# Finding a crystal with a given elastic constant C11 among crystals of space group R-3m

Among 12 crystals of space group R-3m, we look for an elastic constant C11 of 243.8 GPa with a tolerance of 10.0 GPa. The elastic constant C11 of each candidate is calculated with MACE-MPA-0 in MACE, one at a time.

From earlier calculations, the volume per atom of every candidate is already known:

```
candidate	volume per atom (Å³)
ZnPb3Se4	27.0
Mg2ZnAg3	18.9
TiMo3N4	10.3
Hg2AsBr	26.9
Hf5SnN8	13.2
Cu7Mo6	13.5
Cd2AsI	28.0
MgAl2N2	11.2
Fe3Mo3Sn2	14.9
Al4NiRu	16.2
TiCu	14.5
Sn7Se5S2	26.9
```

For crystals of space group R-3m, earlier results give a useful rule: when the volume per atom is larger, the elastic constant C11 is mostly lower. The choice below follows this rule.

Starting with Mg2ZnAg3, we obtain 116.8 GPa. To raise the result, we choose a smaller volume per atom. The candidate Hf5SnN8 (13.2 Å³) gives 295.9 GPa. Linear estimate from the last two results: volume per atom about 14.9 Å³. The nearest remaining candidate, Fe3Mo3Sn2 at 14.9 Å³, gives 243.5 GPa. The value is within the tolerance. This crystal is therefore the one sought, and the search ends after three runs.